Goal: a mean nearest-neighbour distance of 2.4211 Å for MoS2 (single layer), within 0.0010 Å, by choice of biaxial strain in its plane. The runs are done with PBE in SIESTA. The calculations can be set up for the following settings and no others: -2, -1, 0, +1 and +2 %.

The first run, at 0 %, gives 2.4264 Å. So far the result is too high. We know that stretching a crystal usually moves its atoms apart. This points to -2 % as the next setting, which gives 2.4171 Å. A straight line through the last two runs reaches the target at about -1.1 %. The nearest available setting is -1 %, which gives 2.4217 Å. The value is close enough to the target, so the search ends after three runs.